Finding the biaxial strain in the (0001) plane at which Co5Cu3 (P-6m2) reaches a target strain normal to the plane

The strain normal to the plane of Co5Cu3 (P-6m2) should come to 1.41 %, within 0.20 %. Calculations in GPAW with PBE show at which biaxial strain in the (0001) plane this happens. Runs are possible only at -2.4, -1.2, +1.2 and +2.4 %.

A run at +2.4 % opens the search with −1.51 %. Because a crystal that is stretched in a plane usually gets thinner across it, a value that is too low calls for a step toward +1.2 %. That run yields −0.75 %. A linear estimate places the target at about −2.2 %. Since −2.4 % is the nearest available setting, the next run uses it and gives 1.50 %. With this result inside the tolerance, the search ends. It takes three runs in all.

The table below lists all runs in the order in which they were made.

| strain (%) | normal strain (%) |
|---|---|
| 2.4 | −1.51 |
| 1.2 | −0.75 |
| −2.4 | 1.50 |